### Which of the crystals that contain boron has the wanted volume per atom?

The task is to pick from 9 crystals that contain boron the one whose volume per atom comes within 0.300 Å³ of 11.761 Å³. Calculations with MS2 in GPAW are run for one candidate at a time. Before any calculation, the mean atomic mass of all candidates is known. It is listed below.

```
candidate,structure,mean atomic mass (u)
CaB6,Pm-3m,14.99
BP,wurtzite,20.89
InB3As4,P-43m,55.87
GaB2P3,I-4m2,30.71
BN,wurtzite,12.41
GaBP2,P3m1,35.62
LuBO3,R-3c,46.76
In3BP4,P-43m,59.90
BAs,wurtzite,42.87
```

Among crystals that contain boron, earlier results show that a higher mean atomic mass mostly goes with a larger volume per atom. This trend helps us decide which candidate to try next.

The search opens with BN, whose volume per atom is 5.854 Å³.

This is too low, so we turn to a crystal with a higher mean atomic mass: GaBP2, whose mean atomic mass is 35.62 u. It gives 15.934 Å³.

A linear estimate from the last two points places the target at a mean atomic mass of roughly 26.01 u. We therefore take GaB2P3 (30.71 u), the nearest of those left, and obtain 14.299 Å³.

From a linear estimate through the last two results, the target should lie at a mean atomic mass near 23.09 u. Of the candidates still open, BP at 20.89 u is nearest. It gives 11.593 Å³.

We have therefore found the crystal we were looking for, after four runs in total.